# How the biaxial strain in the (10-10) plane was adjusted to set the minimum direct gap of YScO3 (P6_3/mmc)

We searched for the biaxial strain in the (10-10) plane at which YScO3 (P6_3/mmc) had a minimum direct gap of 3.233 eV, allowing a deviation of 0.004 eV. All runs used PBE in VASP. We could only run calculations at -1.2, 0, +1.2 and +2.4 %, so we limited the search to these settings.

We started at 0 % and got 3.211 eV.

Too low. One run did not tell us the direction, so we made a second one at +1.2 % and got 3.182 eV.

We drew a straight line through the last two results. It crossed the target at about −0.9 %, so we ran the nearest available setting, −1.2 %, and got 3.235 eV.

This was within the tolerance, so the search stopped here.